Which of 9 crystals that contain germanium has an effective electron mass of 0.259 mₑ, within 0.010 mₑ? To find out, we calculate the effective electron mass with PBE+U in SIESTA, one candidate at a time. Earlier calculations already give the minimum direct gap of each candidate, as listed below.

| candidate | minimum direct gap (eV) |
|---|---|
| ZrGeO4 (Cmmm) | 1.03 |
| GeCO4 (F-43m) | 2.47 |
| ZrGe2S2O4 (P1) | 2.10 |
| HfGeO4 (Cmmm) | 1.21 |
| ZrGeO4 (I-4m2) | 2.72 |
| TiGeO3 (cubic perovskite) | 2.13 |
| Si2GeSnO8 (Immm) | 1.64 |
| SiGeO4 (F-43m) | 3.62 |
| GeSnO4 (F-43m) | 1.07 |

Past results for crystals that contain germanium point the way, since a larger minimum direct gap in these crystals has mostly come with a larger effective electron mass.

We start with ZrGeO4 (I-4m2), which comes out at 0.628 mₑ.

That is too high, so the next pick has a smaller minimum direct gap: Si2GeSnO8, at 1.64 eV. It gives 0.263 mₑ.

That settles it: this crystal is the one we were after.